For Ta2C (CdI2 type), the thickness of a film with (10-10) faces required to bring the mean nearest-neighbour distance to 2.152 Å, within 0.002 Å, was established by a series of PBEsol calculations with VASP 6.6.1. The available settings are restricted to 5.4, 8, 10.7 and 13.4 Å.

A value of 2.112 Å resulted from the initial run at 5.4 Å. The first run was performed at an end of the range of settings and fell short of the target. The remaining candidates therefore lay on one side only, and the calculation was repeated with 10.7 Å, giving 2.145 Å.

As the target had not yet been reached, the setting was moved further to 13.4 Å, where 2.151 Å was obtained. This is within the tolerance, and the search was therefore ended.